This search concerns MoSnO4F2 (Pmmm): which pressure brings its lattice parameter c to 7.7564 Å, within 0.0050 Å? Each run is a calculation with WC in SIESTA 5.4.2. Runs can be carried out at the following settings only: 0, 2, 4 and 6 GPa.

The first run, at 0 GPa, gives 7.8294 Å.

It is known that pressure usually shortens the lattice parameters. With the current value too high, this points to 4 GPa as the next setting, which gives 7.7592 Å.

The target is 7.7564 Å, and this result falls within the tolerance. The search ends after two runs.